Suppose we need WS2 (single layer) with an electron affinity of 4.0 eV, within 0.1 eV. Which biaxial strain in its plane achieves this? Calculations with PBEsol in CP2K 2026.2 will tell. Calculations are available only at the following settings: 0, +1, +2 and +4 %.

To start, we try 0 %, which gives 3.8 eV. Here the first result is too low, and it came from an extreme setting. That leaves settings on one side only. Taking +2 % next, we obtain 4.2 eV.

A straight line through the last two runs reaches the target at about +1.0 %. The nearest available setting is +1 %, which gives 4.0 eV. Since this result is within the tolerance of the target, no further run is needed.